The question was which of 10 films that contain silicon came to a work function of 4.322 eV, within 0.060 eV. Candidates were calculated one after the other with PBEsol in VASP 6.6.1.

The table below records the mean nearest-neighbour distance of the candidates, taken from earlier calculations.

| candidate | crystal structure | film | mean nearest-neighbour distance (Å) |
|---|---|---|---|
| LaTiSi2(100) | Pmn2_1 | 7.5 Å | 2.58 |
| HfSi2(001) | Cmcm | 7.3 Å | 2.51 |
| Ti2NiPtSi2(010) | P2_1/m | 5.6 Å | 2.38 |
| VWSi3Ge(010) | Amm2 | 9.0 Å | 2.53 |
| YbSi(001) | Cmcm | 5.8 Å | 2.71 |
| Si3GeC2(010) | Cc | 5.1 Å | 1.94 |
| HfPdSi(010) | Pnma | 5.8 Å | 2.52 |
| NiSiGe(110) | – | 8 Å, Si at the surface | 2.35 |
| OsSi(001) | P2_13 | 7.1 Å | 2.39 |
| IrSi(001) | P2_13 | 7.1 Å | 2.42 |

Guide for the choice: in earlier results for films that contain silicon, those with a larger mean nearest-neighbour distance mostly had a smaller work function.

The search began with Si3GeC2(010). Result: 5.104 eV. Result too high. Moved to a larger mean nearest-neighbour distance with NiSiGe(110) (2.35 Å): 4.732 eV. To bring the value down toward the target, a larger mean nearest-neighbour distance was tried: HfSi2(001), at 2.51 Å, which gave 4.346 eV. The value fell within the tolerance, so the search ended with this crystal.